A minimum direct gap of 2.1 eV, to within 0.1 eV, is the aim of a search among 15 sheets that contain germanium. Candidates are calculated one at a time with r2SCAN+D3(BJ) in VASP.

The candidates are listed below together with their mean nearest-neighbour distance, taken from earlier calculations.

| candidate | form | mean nearest-neighbour distance (Å) |
|---|---|---|
| GeSnSe4 | 2 layers | 2.60 |
| GeSnSe2S2 | 2 layers | 2.51 |
| Ge3Sb2O9 | single layer | 1.77 |
| GeSnBi4Te8 | single layer | 3.02 |
| La2GeBr2 | 3 layers | 3.07 |
| GeSn3S8 | 2 layers | 2.50 |
| GeSn3Se8 | single layer | 2.65 |
| GeSeS | single layer | 2.46 |
| CdGeBr6 | 2 layers | 2.53 |
| GeAs | single layer | 2.44 |
| ZnGeCl6 | single layer | 2.33 |
| GeSn2S6 | single layer | 2.46 |
| GeAsSe | single layer | 2.39 |
| Si3GeC2O4 | 2 layers | 1.72 |
| GeSnSe3S | single layer | 2.54 |

Earlier results for sheets that contain germanium show that a larger mean nearest-neighbour distance mostly goes with a smaller minimum direct gap. This is used to guide the choice.

A minimum direct gap of 3.1 eV is obtained for the first candidate, ZnGeCl6.

The result exceeds the target, and a candidate with a larger mean nearest-neighbour distance is therefore chosen, namely GeSn3Se8 (2.65 Å). It yields 0.8 eV.

As the value is too low, GeAsSe is calculated next, its mean nearest-neighbour distance being smaller at 2.39 Å. The result is 2.3 eV.

With a straight line through the last two results, the target is placed at a mean nearest-neighbour distance of about 2.42 Å. Of the candidates left, GeAs is nearest, at 2.44 Å, and the result is 1.9 eV.

The search ends without a match. The mean nearest-neighbour distance of the wanted crystal is placed between 2.39 Å and 2.44 Å by the results so far and by the rule that guided the search. None of the candidates not yet tried lies in that range. Closest was GeAsSe, at 2.3 eV.